## CdS (zinc blende): the density as a function of the pressure

The task is to determine the pressure that brings the density of CdS (zinc blende) to 4.985 g/cm³ ± 0.030 g/cm³, by calculations with Stillinger-Weber in LAMMPS. Runs can be performed at 0, 2, 4, 6 and 8 GPa and at no other settings.

The search begins at 0 GPa, which gives 4.830 g/cm³. So far the result is too low. It is known that pressure raises the density. The search therefore moves to 4 GPa, which gives 5.130 g/cm³. A linear estimate from the last two results puts the target near 2.1 GPa. The closest setting available, 2 GPa, gives 4.984 g/cm³. The target was 4.985 g/cm³. This result is within the tolerance, so no further run is needed.